Search among sheets that contain bromine for a given minimum direct gap

The task is to find, among 11 sheets that contain bromine, one with a minimum direct gap of 2.453 eV within 0.090 eV. Candidates are calculated one by one with PBE+D3(BJ) in GPAW.

The table gives the mean nearest-neighbour distance of the candidates, known from earlier calculations.

\begin{tabular}{lrr}
\hline
candidate & form & mean nearest-neighbour distance (Å) \\
\hline
Bi4BrCl3O4 & 2 layers & 2.58 \\
MoPBr & single layer & 2.51 \\
Bi2I5Br & single layer & 3.02 \\
PtPBr & 5 layers & 2.48 \\
PtAsBr & single layer & 2.55 \\
NbAlBr2N2 & single layer & 2.19 \\
ZrAsBr & turned 180°, As over As & 2.69 \\
SbBrO & 2 layers & 2.55 \\
Zn2PBr & turned 180°, Br over P & 2.36 \\
MgIBr & 3 layers & 2.77 \\
LiCuBr2 & single layer & 2.50 \\
\hline
\end{tabular}

Earlier results for sheets that contain bromine show that those with a larger mean nearest-neighbour distance mostly have a larger minimum direct gap. This guides the choice among the candidates.

The first candidate is Bi2I5Br, with a minimum direct gap of 2.644 eV. This is too high, so the next candidate has a smaller mean nearest-neighbour distance: MgIBr, at 2.77 Å. It gives 3.319 eV. The rule of thumb fails for MgIBr, whose result moved away from the target. The mean nearest-neighbour distance does not settle the matter alone. Since the value lies above the target, Bi4BrCl3O4 is chosen next for its smaller mean nearest-neighbour distance of 2.58 Å. It yields 2.533 eV. Its result meets the target of 2.453 eV within the tolerance, and the search among the crystals ends.